# Finding the right pressure for a chosen band gap in LaScO3 (P3m1)

At which pressure does the band gap of LaScO3 (P3m1) reach 4.019 eV, within 0.004 eV? Calculations with r2SCAN in VASP can answer this. Runs were possible at a fixed set of settings only. These were 0, 1.5, 3 and 4.5 GPa.

A first calculation at 0 GPa gives 3.960 eV. A value that is too low at an end of the range leaves just one direction to go. So the search moves to 3 GPa. This run gives 4.021 eV. That meets the target of 4.019 eV, so the search is over.